### Finding a target density of states near the Fermi level among crystals of space group C2/m

The aim is to find, among 14 crystals of space group C2/m, one with a density of states near the Fermi level of 0.30 states/eV per atom (tolerance 0.02 states/eV per atom). Each candidate is calculated in turn with optB88-vdW in SIESTA. The volume per atom of each candidate is known from earlier calculations:

<table>
<tr><th>candidate</th><th>volume per atom (Å³)</th></tr>
<tr><td>In3Ag2Sn</td><td>24.004</td></tr>
<tr><td>TaCu</td><td>15.300</td></tr>
<tr><td>TaNb4N5</td><td>10.978</td></tr>
<tr><td>Na6ZnSn2</td><td>28.154</td></tr>
<tr><td>TaNb4C5</td><td>11.353</td></tr>
<tr><td>Ni3Sn2Sb2</td><td>19.044</td></tr>
<tr><td>CuAu3Sn4</td><td>22.912</td></tr>
<tr><td>In2Ni3Sn2</td><td>18.561</td></tr>
<tr><td>Na6ZnSb2</td><td>28.221</td></tr>
<tr><td>TaNb4As5</td><td>18.777</td></tr>
<tr><td>Cd3Ag2Sn</td><td>21.341</td></tr>
<tr><td>ZnCu2Cl6</td><td>20.189</td></tr>
<tr><td>YCI</td><td>24.706</td></tr>
<tr><td>TaNb4P5</td><td>16.606</td></tr>
</table>

For crystals of space group C2/m, previous results show a trend: larger volume per atom, mostly lower density of states near the Fermi level. The choice of candidates follows it.

TaNb4N5 first: 0.40 states/eV per atom. Too high. Moving to a larger volume per atom, I ran TaCu (volume per atom 15.300 Å³) and got 0.68 states/eV per atom. Contrary to the rule of thumb, TaCu lands further from the target, so more than volume per atom matters. Since the value is too high, a larger volume per atom is needed. YCI, with 24.706 Å³, gives 0.31 states/eV per atom. This crystal meets the target within the tolerance. Total: three runs.